**Determination of the strain along [100] under uniaxial stress at which Sn2NF (Pmn2_1) attains a target volume per atom**

For Sn2NF (Pmn2_1), the strain along [100] under uniaxial stress giving a volume per atom of 18.76 Å³, with a tolerance of 0.02 Å³, was searched for. The calculations were carried out at the rev-vdW-DF2 level using VASP 6.6.1. No runs can be carried out except at -3, -2, -1 and 0 %.

The starting point was -2 %, for which 18.65 Å³ was found.

So far the result is too low. It is known that stretching a crystal usually gives it more volume. Accordingly, -1 % is chosen as the next setting, and 18.76 Å³ is obtained.

The target of 18.76 Å³ is thus met within the tolerance, and the search is ended after two runs.